Reaching a target volume per atom in GeTe (R3m) by adjusting the strain along [11-20] under uniaxial stress

We seek the strain along [11-20] under uniaxial stress at which GeTe (R3m) has a volume per atom of 26.16 Å³, to within 0.01 Å³. The answer comes from PBEsol calculations run in GPAW 26.7.0. No settings other than 0, +0.5, +1 and +1.5 % can be run.

At 0 %, the first calculation gives 25.99 Å³. The value so far is too low. It is known that stretching a crystal usually gives it more volume. The next run therefore uses +1 %, which gives 26.10 Å³. Drawing a straight line through the two latest points places the target near +1.55 %. The run is made at +1.5 %, the nearest available setting, and gives 26.16 Å³. This result is within the tolerance. No further run is needed.

The table below lists all runs described above. They appear in the order in which they were made.

```
strain (%)  volume per atom (Å³)
0                          25.99
1                          26.10
1.5                        26.16
```